We want to know at which pressure the minimum direct gap of ScGaIn2N4 (Cm) comes to 0.79 eV, allowing 0.01 eV either way. revTPSS calculations in VASP will tell us. The settings you can choose from are 0, 2.5, 5 and 7.5 GPa, and nothing in between can be run.

Our first run is at 2.5 GPa. The result is 0.86 eV. This value is above the target. With only one point, the direction is not yet clear, so we try 5 GPa next and get 0.91 eV. A linear estimate based on the last two runs points to about -1.0 GPa. We take the nearest available setting, 0 GPa, which gives 0.79 eV. This is within the tolerance, so the search ends here.